Finding a crystal of the desired mean nearest-neighbour distance among crystals of four elements

In this section, 10 crystals of four elements were searched for one with a mean nearest-neighbour distance of 2.81 Å to within 0.02 Å. The runs were made one after another with PBEsol in VASP. Before the search, the mean atomic mass of every candidate was available. These values are listed in the table that follows.

| candidate | structure | mean atomic mass (u) |
|---|---|---|
| MgZnPI | Pc | 61.9 |
| Al3NiCuPt | Amm2 | 66.4 |
| NaLiCu2S2 | Immm | 36.9 |
| InAgW2O8 | P2/c | 59.9 |
| BaNaTi2O6 | P4/mmm | 35.2 |
| Mg2ZnHgO4 | P4/mmm | 47.3 |
| GaInHgTe4 | Ama2 | 127.9 |
| In2NiAuPd2 | P3m1 | 116.4 |
| AgPtRhBi | F-43m | 153.7 |
| Al3CoNi4Si2 | Amm2 | 43.1 |

Among crystals of four elements, a higher mean atomic mass had mostly gone with a larger mean nearest-neighbour distance in earlier results. The choice of candidates followed this trend.

Starting with BaNaTi2O6, the calculation gave 2.12 Å.

Since the result was too low, the search moved to GaInHgTe4, a crystal with a higher mean atomic mass of 127.9 u. Its value was 2.70 Å.

By a linear estimate through the last two results, the target lay at a mean atomic mass of about 145.5 u. Of those not yet calculated, AgPtRhBi, at 153.7 u, came closest. It gave 2.82 Å.

This crystal matched the target, and the search was complete after three runs.